I want to find the pressure at which SrHfTi2O6 (P4/mmm) has a volume per atom of 11.41 Å³, to within 0.02 Å³. The runs use r2SCAN in VASP 6.6.1. The setup allows runs at 0, 2, 4 and 6 GPa, with no settings in between or beyond these.

First run: at 0 GPa, the value is 11.51 Å³. The value so far is too high. Since pressure lowers the volume per atom, the next run moves to 4 GPa, which gives 11.29 Å³. A linear estimate from the last two points puts the target near 1.8 GPa. I run at 2 GPa, the closest setting, and get 11.40 Å³. With 11.40 Å³ at 2 GPa, the target of 11.41 Å³ is met. The search used three runs.